### Selecting among crystals that contain nitrogen by band gap

The question here is which of 11 crystals that contain nitrogen has a band gap of 3.61 eV, within 0.10 eV, with the band gap calculated for one candidate at a time at the PBEsol level in VASP 6.6.1.

The table below lists the mean nearest-neighbour distance of each candidate, taken from earlier calculations.

| candidate | mean nearest-neighbour distance (Å) |
|---|---|
| Sc3Al2GaN6 (R3) | 1.9481 |
| Nb2CrWN4 (Amm2) | 2.1439 |
| Y2Al5N7 (R-3m) | 2.1206 |
| Y2ScAlN4 (P-42m) | 2.0511 |
| Sc3TiN4 (Pm-3m) | 2.1988 |
| AlGa2B3N6 (P31m) | 1.6478 |
| YIn4As3N8 (P3m1) | 2.0884 |
| TiMnN2 (P6_3/mmc) | 2.0339 |
| SrGe6N8 (Imm2) | 1.8830 |
| AlMoN2 (R-3m) | 2.0412 |
| Y3Ge6N11 (P4bm) | 1.9019 |

For crystals that contain nitrogen, earlier results show that the mean nearest-neighbour distance and the band gap mostly move in opposite directions, with a larger mean nearest-neighbour distance usually coinciding with a smaller band gap, and the search made use of this.

Beginning with Sc3TiN4, one obtains a band gap of 0.00 eV. As the result falls short of the target, the search turns to a crystal with a smaller mean nearest-neighbour distance, namely SrGe6N8 (1.8830 Å), and obtains 2.89 eV. Since the target is undershot, the next candidate is AlGa2B3N6, whose mean nearest-neighbour distance is smaller at 1.6478 Å, and it returns 3.68 eV. This value matches the target of 3.61 eV within the tolerance, so this crystal is the one sought.